**The biaxial strain in the (100) plane at which NiRuSi2 (P2_1) reaches the wanted minimum optical phonon frequency**

For NiRuSi2 (P2_1), we want a minimum optical phonon frequency of 128.8 cm⁻¹ (within 0.6 cm⁻¹) and ask which biaxial strain in the (100) plane gives it. Calculations with PET-OMat-S in UPET 0.3.1 were used to find out. The runs were limited to -0.8, 0, +0.8 and +1.6 %, so no other settings were available to us.

At 0 %, the result is 132.9 cm⁻¹.

The value is above the target, but from a single run we do not know in which direction to move. A second run at +0.8 % gives 128.8 cm⁻¹. This is close enough to 128.8 cm⁻¹, and we are done after two runs.